The question is which biaxial strain in the (10-10) plane gives LaYScAlO6 (R3) a mean nearest-neighbour distance of 2.025 Å, with a tolerance of 0.001 Å. PET-MAD-S 1.6 calculations in UPET 0.3.1 settle it. Only the settings 0, +0.8, +1.6 and +2.4 % are available for calculation, and no values in between can be run.

A first run at 0 % yields 2.012 Å. It is known that stretching a crystal usually moves its atoms apart. Because the current value is too low, the next run used +1.6 % and obtained 2.021 Å.

By a straight line through the last two runs, the target lies at about +2.31 %. Taking the nearest setting, +2.4 %, the result is 2.025 Å. This is within the tolerance. The search is complete after three runs.